The question here is which biaxial strain in the (001) plane gives GaCuTe2 (I-42d) a volume per atom of 28.951 Å³, to within 0.040 Å³. Calculations with PW91, run in SIESTA, are used to answer it. We can perform runs at -1.6, -0.8, 0, +0.8 and +1.6 %, but at no other settings.

A first calculation at 0 % returns 28.582 Å³.

Because stretching a crystal usually gives it more volume, a result that is too low tells us which side to search next. The protocol takes +0.8 % and obtains 28.773 Å³.

The last two runs, joined by a straight line, point to roughly +1.55 %. The closest setting that can be used is +1.6 %, and it yields 28.971 Å³.

With this the target of 28.951 Å³ is met within the tolerance, and the search is complete.